We seek a crystal with a change in volume per atom of 1.349 %, within 0.100 %, among 10 indium-doped crystals. Each candidate is calculated in turn with PBEsol, using VASP. The starting point is the distance to the site's neighbours of each candidate, taken from earlier calculations. The table lists them.

```
candidate,crystal structure,defect,mean distance to neighbours (Å)
Ru4Si3Ge,R3,"In-doped, cell of 32 atoms",2.78
Si2GeN4,P2_1/m,"In-doped, cell of 28 atoms",2.02
ZnCd5Se6,R3,"In-doped, cell of 24 atoms",2.72
ZnCdPt2,P4/mmm,"In-doped, cell of 32 atoms",2.88
BaTi2PbO6,I4mm,"In-doped, cell of 30 atoms",2.10
Zn2SiO4,I-42d,"In-doped, cell of 28 atoms",2.04
Al2Cu,P2/m,"In-doped, cell of 36 atoms",2.79
TiMoN2,P3m1,"In-doped, cell of 32 atoms",2.32
CdS,zinc blende,"In-doped, cell of 32 atoms",2.52
ZnCu2O4,I4_1/amd,"In-doped, cell of 28 atoms",2.07
```

Earlier results for indium-doped crystals show that the distance to the site's neighbours and the change in volume per atom mostly move in opposite directions. This trend guides the choice of candidates.

The first candidate is In-doped Zn2SiO4. Its change in volume per atom comes out as 4.915 %.

The result is above the target. Moving to a larger distance to the site's neighbours leads to In-doped ZnCdPt2, whose distance to the site's neighbours is 2.88 Å. The calculation gives 0.171 %.

A linear estimate based on the two most recent results suggests a distance to the site's neighbours of about 2.67 Å. The nearest remaining crystal is In-doped ZnCd5Se6, whose distance to the site's neighbours is 2.72 Å. It gives 1.282 %.

This crystal meets the target of 1.349 % within the tolerance. Three runs were needed in total.